### Selecting from crystals of space group Fd-3m by band gap

Here the search runs over 11 crystals of space group Fd-3m, seeking a band gap of 0.50 eV within 0.10 eV. We compute one candidate at a time, with LDA in GPAW 26.7.0.

The mean atomic mass is already known for every candidate and is listed below.

| candidate | mean atomic mass (u) |
|---|---|
| Zr3N4 | 47 |
| AgSbO3 | 56 |
| RbAlO2 | 36 |
| KAlO2 | 25 |
| TaNbC2 | 74 |
| Sc2Si2O7 | 23 |
| TiS2 | 37 |
| AlAg | 67 |
| ZnAg | 87 |
| RbW2O6 | 61 |
| ScAlN2 | 25 |

Earlier results for crystals of space group Fd-3m show that those with a higher mean atomic mass mostly have a smaller band gap. This guides the choice of the next candidate. The search begins with KAlO2, which gives 2.86 eV. To bring the value down, we pick RbW2O6, whose mean atomic mass of 61 u is higher. This yields 0.00 eV. A linear estimate based on the last two results suggests a mean atomic mass of about 55 u. We therefore calculate AgSbO3, whose mean atomic mass of 56 u is the nearest remaining, and find 0.24 eV. The linear estimate from the last two results places the target near a mean atomic mass of 51 u. The closest remaining candidate is Zr3N4, at 47 u, which yields 0.43 eV. That matches 0.50 eV within the tolerance, so this crystal is the one sought, found after four runs.